### Finding among crystals of space group I4_1/a that contain oxygen a crystal with a given minimum direct gap

To find which of 10 crystals of space group I4_1/a that contain oxygen reaches a minimum direct gap of 3.497 eV within 0.100 eV, the candidates are calculated in turn with WC in SIESTA 5.4.2. Previous calculations have determined the volume per atom of each candidate. These values are collected in the table below.

```
candidate,volume per atom (Å³)
NaReO4,13.736
InAsO4,11.096
BiAsO4,12.908
SbAsO4,12.348
BaMoO4,16.337
WPbO4,15.017
LaNbO4,13.884
MgCu2O4,9.664
LaAsO4,13.291
AgReO4,13.544
```

In earlier results for crystals of space group I4_1/a that contain oxygen, the minimum direct gap mostly rises with the volume per atom, so that a larger volume per atom goes with a larger minimum direct gap. The candidates are chosen accordingly.

Starting with BiAsO4, the calculated minimum direct gap is 2.669 eV. To bring the value up, the next candidate should have a larger volume per atom. The choice is LaNbO4, at 13.884 Å³, which gives 4.064 eV. The last two results, joined by a straight line, meet the target at a volume per atom of about 13.487 Å³. Of the remaining crystals, AgReO4 (13.544 Å³) is closest. It gives 1.983 eV. Since the value is too low, a candidate with a larger volume per atom is chosen next. This is NaReO4, whose volume per atom is 13.736 Å³, and its result is 3.514 eV. That meets the target of 3.497 eV within the tolerance, and the search stops after four runs.